At which strain along [100] under uniaxial stress does the uniaxial stress of In6Se7 (P2_1/m) come to -1.10 GPa, within 0.10 GPa? The search answers this with r2SCAN calculations in the unnamed plane-wave code. Calculations are available only at -2, -1, +1 and +2 %.

Run 1 is at +1 % and gives 0.53 GPa. A result that is too high calls for a change of setting. The change is chosen because more stretching needs more tensile stress. -2 % is taken next. It yields -1.14 GPa. The result matches the target of -1.10 GPa within the tolerance. No further run is needed. Interpolation between the runs puts exactly -1.10 GPa at about -1.93 %.